## Determination of the strain along [111] under uniaxial stress at which LiZnP (half-Heusler) attains a prescribed band gap

The aim is to find the strain along [111] under uniaxial stress that brings the band gap of LiZnP (half-Heusler) to 1.04 eV, within 0.01 eV. This is done by a sequence of calculations with WC in ABINIT 10.8.3. Prior to these calculations, the structures had been relaxed with PBEsol. The settings open to calculation are restricted to -2.25, -1.5, -0.75 and 0 %.

At 0 %, the first run yields 1.16 eV.

The first run was made at the outermost setting available, and the value it gave lies above the target. Only settings on one side therefore remain, and the next run is made at −0.75 %, which gives 1.12 eV.

A linear estimate from the last two runs places the target at about −2.25 %. The run is therefore made at −2.25 %, the nearest available setting, and yields 1.04 eV.

Since this falls within the tolerance, the search is complete, three runs having been made.